Which of 13 films with (001) faces has an ionisation energy of 5.967 eV, within 0.100 eV? To find out, I calculated the ionisation energy with PBE in Quantum ESPRESSO for one candidate after another. All structures come from an earlier relaxation with PBEsol, and I used them as they were. From earlier calculations I already have the band gap of every candidate. They are listed here:

```
candidate	crystal structure	film	band gap (eV)
NaClO3(001)	P2_1/m	18.7 Å	5.07
HfGeO4(001)	P2/c	9.9 Å	2.64
MgZnO2(001)	–	8 Å, Zn at the surface	1.42
ScN(001)	rock salt	4.5 Å	0.48
LuN(001)	rock salt	14.1 Å	0.17
OsSe2(001)	Pa-3	11.9 Å	0.15
TaNO(001)	P2_1/c	7.7 Å	1.91
CdS(001)	rock salt	5.4 Å	0.93
Ta2ZnO6(001)	C2	17.5 Å	3.91
MgO(001)	rock salt	12.6 Å	3.71
Sr4H7Br(001)	–	14 Å, Br at the surface	3.28
Ge(001)	diamond	7.1 Å, H-capped	1.49
Al2SiO5(001)	Cmcm	9.1 Å	5.22
```

The choice of candidates follows earlier results for films with (001) faces: there, those whose band gap is larger mostly have an ionisation energy that is higher as well.

I started with NaClO3(001), whose ionisation energy came out as 6.739 eV. The result was above the target, so the next run was Ta2ZnO6(001), with its smaller band gap of 3.91 eV. It gave 6.001 eV. Since this result is within the tolerance, I stopped here. This is the crystal the search was for.